The aim is to find, among 8 crystals that contain gallium, one with an effective hole mass of 0.157 mₑ, within 0.010 mₑ. Candidates are calculated one by one with PBEsol+D3 in SIESTA. Atomic positions and cells were first relaxed with r2SCAN. Below is the band gap for each candidate, as found in earlier calculations.

```
candidate         band gap (eV)
AlGaAg2S4 (I-4)             1.6
AlGaAg2Se4 (I-4)            0.9
AlGa3As3P (Cm)              1.0
AlGaAg2Te4 (I-4)            0.8
Al2Ga3InN6 (R3)             2.1
AlGa2In3P6 (Pm)             1.2
Ga2AsP (Pmn2_1)             1.1
Al2GaSbAsP (P1)             1.1
```

Earlier results for crystals that contain gallium show that those with a larger band gap mostly have a larger effective hole mass. This guides the choice of candidate.

First: AlGa2In3P6. Result: 0.211 mₑ.

The result exceeds the target, so a crystal with a smaller band gap follows. Ga2AsP, with 1.1 eV, gives 0.157 mₑ.

This is the crystal that was looked for, so the search ends.